What biaxial strain in the (10-10) plane gives Al2AsP (P3m1) a density of 3.042 g/cm³, within 0.007 g/cm³? SevenNet-0 calculations in SevenNet provide the answer. Calculations are available only at -1.5, 0, +1.5 and +3 %.

A first run at 0 % yields 2.996 g/cm³.
The value so far is too low. Since stretching a crystal usually lowers its density, the next setting is -1.5 %, which gives 3.047 g/cm³.
The search therefore ends, since the result is within the tolerance.